Problem: among 8 films that contain tantalum, find one with a work function within 0.02 eV of 4.15 eV. Method: PBE, in Quantum ESPRESSO, calculating one candidate after another.

The table below lists the mean nearest-neighbour distance for each candidate, taken from earlier calculations.

| candidate | crystal structure | film | mean nearest-neighbour distance (Å) |
|---|---|---|---|
| TiTaRu2(110) | P4/mmm | 4.4 Å | 2.565 |
| TaVC2(11-20) | R-3m | 7.7 Å | 2.060 |
| TaC(11-20) | P6_3/mmc | 7.4 Å | 2.103 |
| TaW(110) | CsCl type | 11.5 Å | 2.768 |
| TaWSi4(100) | Cmmm | 6.9 Å | 2.581 |
| Ta3Mo3C2N4(10-10) | – | 8 Å, C at the surface | 2.133 |
| Ta2MoC3(001) | – | 13 Å, Mo at the surface | 2.165 |
| Ta4WC5(100) | I4/m | 3.5 Å | 2.080 |

We can be guided by a trend seen before in films that contain tantalum: those with a larger mean nearest-neighbour distance mostly have a larger work function.

The first candidate is Ta4WC5(100), and its work function comes out as 4.10 eV. The result is below the target. The next candidate should have a larger mean nearest-neighbour distance, so we take Ta3Mo3C2N4(10-10) (2.133 Å) and obtain 4.64 eV. The linear estimate from the last two results is a mean nearest-neighbour distance of about 2.085 Å. We take TaC(11-20), whose mean nearest-neighbour distance of 2.103 Å is nearest, and obtain 4.15 eV. That matches the target of 4.15 eV, and the search is complete.